What thickness of a film with (100) faces brings the mean nearest-neighbour distance of MnGaGe (P4/nmm) to 2.5048 Å? We accept anything within 0.0010 Å and find it with PBE calculations in GPAW 26.7.0. Keep in mind that runs are possible only at 3.9, 5.9, 7.9 and 9.9 Å, and at no other setting.

At 5.9 Å, our first calculation comes out at 2.5188 Å. The value is above the target, and one point doesn't show us the direction. A second run at 7.9 Å gives 2.5051 Å. That falls within the tolerance, so we are done.